# A hunt through crystals with the wurtzite structure for a given minimum direct gap

Candidate by candidate, TPSS calculations in VASP test 11 crystals with the wurtzite structure for a minimum direct gap within 0.10 eV of 3.41 eV.

We already know the mean atomic mass for all candidates. Here are the values.

| candidate | mean atomic mass (u) |
|---|---|
| ZnO | 40.7 |
| AlN | 20.5 |
| MgO | 20.2 |
| CdTe | 120.0 |
| ZnSe | 72.2 |
| SiSn | 73.4 |
| ZnS | 48.7 |
| ZnTe | 96.5 |
| GaN | 41.9 |
| CdSe | 95.7 |
| AlSb | 74.4 |

Among crystals with the wurtzite structure, a higher mean atomic mass mostly goes with a smaller minimum direct gap, according to earlier results. The search uses this to pick its next candidate.

We begin with ZnO, which gives 0.77 eV. The result falls short. The next candidate, MgO, has a lower mean atomic mass of 20.2 u and yields 3.47 eV. This is the crystal the search is after, found after two runs.